Using r2SCAN+D3(BJ) in VASP, we look for the share of Bi replaced by Sb at which the lattice parameter c of BiS2 (C2/m) equals 11.5693 Å to within 0.0080 Å. Keep in mind that calculations are available only at 0, 25, 50, 75 and 100 %, so the answer has to be one of these settings.

The first run, at 0 %, gives 11.4099 Å.

A value that is too low at an extreme setting leaves only one direction open. Accordingly, 50 % was examined next, and it gave 11.4603 Å.

Since the last step helped but did not reach the target, we push on to 75 % and get 11.5341 Å.

We moved in the right direction but fell short, so the next run is at 100 %, further on. It gives 11.5673 Å.

The result lies within the tolerance, and we are done.